We seek, among 10 films that contain oxygen, a crystal whose electron affinity is 1.625 eV to within 0.070 eV. Each candidate is calculated in turn using HSE03 in the unnamed code. The crystal structures were relaxed beforehand with PBEsol.

For each candidate, the band gap from earlier calculations is:

```
candidate,crystal structure,film,band gap (eV)
YNbO4(100),P2_1,10.2 Å,3.9
MgZn2CuO4(110),–,"8 Å, Mg at the surface",2.8
ZrTiO4(100),Pmn2_1,5.8 Å,5.5
AlBiO3(11-20),R-3,7.6 Å,3.6
Ta2O5(010),Cmmm,6.5 Å,3.2
KLaTi2O6(100),I-42m,5.5 Å,4.5
Y2Si2O7(110),C2/m,16.1 Å,5.6
Y2Hf2O7(010),C2/m,9.4 Å,4.8
TaAlO4(001),C2/m,18.4 Å,5.2
Sc2TiSiO7(010),Cm,8.7 Å,5.4
```

Earlier results for films that contain oxygen show that those with a larger band gap mostly have a smaller electron affinity. This guides the choice of the next candidate.

The first candidate is ZrTiO4(100). Its electron affinity comes out as 2.950 eV.

The value exceeds the target, so the choice moves to a larger band gap. Y2Si2O7(110) (5.6 eV) gives 1.667 eV.

This is the required crystal. The search took two runs.